Matching a set minimum optical phonon frequency among crystals of space group Pmm2 that contain nitrogen

Goal: find which of 9 crystals of space group Pmm2 that contain nitrogen has a minimum optical phonon frequency of 66.5 cm⁻¹, within 5.0 cm⁻¹. The minimum optical phonon frequency is calculated for one candidate at a time with PBE in VASP.

Known bulk modulus of the candidates, taken from earlier calculations:

\begin{tabular}{lr}
\hline
candidate & bulk modulus (GPa) \\
\hline
YScIn2N4 & 164.2 \\
TaNb3N4 & 319.1 \\
WMoSiN & 251.7 \\
TaNbN2 & 326.1 \\
TaMoN2 & 337.7 \\
AlGaPN & 112.5 \\
AlGaSbN & 73.0 \\
TaVN2 & 320.7 \\
AlGaBiN & 66.1 \\
\hline
\end{tabular}

Among crystals of space group Pmm2 that contain nitrogen, a higher bulk modulus has mostly gone with a higher minimum optical phonon frequency in earlier results, so that guides which candidate to try. The search begins with AlGaSbN, whose minimum optical phonon frequency is 97.2 cm⁻¹. Since the value is too high, AlGaBiN is tried next for its lower bulk modulus of 66.1 GPa. It gives 67.7 cm⁻¹. That matches the target of 66.5 cm⁻¹ within the tolerance. Search done after two runs.